**Ga8SeS7 (P3m1): adjusting pressure to reach a chosen band gap**

This search fixes the pressure for which Ga8SeS7 (P3m1) reaches a band gap of 1.37 eV, give or take 0.01 eV. Calculations: PBE+D3(BJ), VASP 6.6.1. The setup allows runs at 0, 0.5, 1 and 2 GPa and at no other settings.

We begin with 0 GPa, which yields 1.48 eV. At the extreme setting tried first, the value is too high, so only one direction is open. The next run takes 0.5 GPa and returns 1.42 eV. We fit a straight line to the last two runs, which hits the target near 0.92 GPa. The run at 1 GPa, closest to that, gives 1.37 eV. The result falls within the tolerance, and the search ends.